Which of these 10 crystals of space group R-3m reaches an effective electron mass of 0.268 mₑ, within 0.010 mₑ? We find out by running PBEsol in the unnamed code on one candidate after another. Earlier calculations give us the band gap of every candidate, listed below.

| candidate | band gap (eV) |
|---|---|
| LiBiO2 | 1.11 |
| RbBiO2 | 0.76 |
| KBiO2 | 0.86 |
| Sc2InBN4 | 1.17 |
| NaBiO2 | 0.91 |
| GaP | 0.68 |
| LuCuO2 | 2.45 |
| Sr3Nb2O8 | 4.23 |
| Na4HgAs2 | 0.52 |
| Sr3Bi2O8 | 1.18 |

The choice is guided by earlier results for crystals of space group R-3m, in which those with a larger band gap mostly have a larger effective electron mass.

First up is LuCuO2, with an effective electron mass of 0.654 mₑ. That is too high, so next we take a crystal with a smaller band gap: Na4HgAs2, whose band gap is 0.52 eV. It gives 0.168 mₑ. Going by a straight line through the last two points, a band gap of about 0.92 eV should hit the target. The nearest candidate left is NaBiO2 (0.91 eV), giving 0.336 mₑ. A straight line through the last two results puts the target at a band gap of about 0.75 eV. Of those left, RbBiO2 comes nearest (0.76 eV), and it gives 0.326 mₑ. Above the target, so we choose GaP, whose band gap of 0.68 eV is smaller, and obtain 0.266 mₑ. So this is the crystal we wanted, and the search ends here.